To find the biaxial strain in the (0001) plane at which FeSn (P6/mmm) has a mean nearest-neighbour distance of 2.66 Å (within 0.01 Å), I ran a series of PBEsol calculations in VASP. Calculations can only be run at the following settings: -1.2, 0, +1.2 and +2.4 %.

At −1.2 %, the calculation gives 2.60 Å. Because stretching a crystal usually moves its atoms apart, and the current value is too low, the appropriate next step is +1.2 %. The run there gives 2.64 Å. Linearly, the target would be reached at about +2.4 %. The nearest setting available is +2.4 %, and it yields 2.66 Å. This meets the target within the tolerance. The search is complete after three runs.

The table that follows lists each of the runs described above, in the order in which they were carried out.

| strain (%) | mean nearest-neighbour distance (Å) |
|---|---|
| −1.2 | 2.60 |
| 1.2 | 2.64 |
| 2.4 | 2.66 |